**Finding the biaxial strain in the (001) plane for a set minimum direct gap in Al4AsP3 (I-42m)**

The search varies the biaxial strain in the (001) plane until the minimum direct gap of Al4AsP3 (I-42m) matches 2.242 eV within 0.004 eV, using HSE06@PBE in GPAW. The geometries rest on a prior relaxation with PBEsol, a different method from the one used for the values. Runs are possible at -1, -0.5, 0, +0.5 and +1 % only.

A first run at +0.5 % returns 2.168 eV. This is below the target. One run does not show which way to move, so a second run follows at −0.5 %. It gives 2.234 eV. Continuing the same way, the search tries −1 %, which yields 2.244 eV. This lies within the tolerance, so the search stops here. Interpolation between the runs places exactly 2.242 eV at about −0.900 %.